Which of 13 films that contain indium has an ionisation energy of 6.8 eV, within 0.1 eV? Calculations with r2SCAN in the unnamed plane-wave code, one candidate at a time, can find out.

As a starting point, here is the band gap of each candidate from earlier calculations.

| candidate | crystal structure | film | band gap (eV) |
|---|---|---|---|
| In2Ge2O7(110) | C2/m | 5.2 Å | 2.35 |
| TaInO4(001) | P2/c | 10.3 Å | 3.33 |
| ScInO3(11-20) | R-3 | 10.7 Å | 2.81 |
| Al2Ga3InSb6(010) | Cm | 6.6 Å | 0.27 |
| GaInSbAs(11-20) | R3m | 6.6 Å | 0.37 |
| Ga2In3As5(11-20) | R3m | 8.4 Å | 1.31 |
| ZnInAsTe(11-20) | R3m | 10.7 Å | 1.14 |
| InCu3O2(0001) | R-3m | 13.0 Å | 0.41 |
| ScInCdO4(11-20) | R3m | 3.4 Å | 2.41 |
| GaInAs2(11-20) | R3m | 12.5 Å | 1.07 |
| Al2In2P3N(11-20) | P3m1 | 7.7 Å | 1.46 |
| In2AgAsSe2(100) | I-4m2 | 4.3 Å | 0.57 |
| AlGa2In3P6(100) | C2 | 6.0 Å | 1.00 |

Earlier results for films that contain indium show that those with a larger band gap mostly have a higher ionisation energy as well, which helps guide the choice.

A calculation for GaInAs2(11-20) opens the search and yields 5.1 eV.

To bring the value up, a crystal with a larger band gap is chosen: ScInO3(11-20), at 2.81 eV. It gives 6.8 eV.

This crystal fits, and the search ends here.